Mean nearest-neighbour distance of SiGe11 (P3m1) as a function of strain along [11-20] under uniaxial stress

The question addressed is at which strain along [11-20] under uniaxial stress the mean nearest-neighbour distance of SiGe11 (P3m1) comes to 2.4753 Å, within 0.0003 Å. It is answered with PET-OMat-S calculations in UPET 0.3.1. Calculations can be carried out at -1.5, -0.75, 0, +0.75 and +1.5 % and at no other settings.

The search is started at 0 %, where 2.4746 Å is obtained. The value obtained so far is too low. Since stretching a crystal usually moves its atoms apart, +0.75 % was run next, and 2.4753 Å was obtained. At +0.75 %, the value of 2.4753 Å lies within the tolerance of the target, and the search is ended after two runs.